For MoC (WC type), the goal is a mean nearest-neighbour distance of 2.1829 Å within 0.0004 Å, and the strain along [1-100] under uniaxial stress that gives it is sought through PBEsol calculations in VASP 6.6.1. Only the settings -2, -1, 0, +1 and +2 % were available for the runs.

Starting at 0 %, the calculation gives 2.1818 Å. So far the result is too low, and because stretching a crystal usually moves its atoms apart, the search moves to +1 %. There the calculation gives 2.1829 Å. This is within the tolerance, and the search ends after two runs.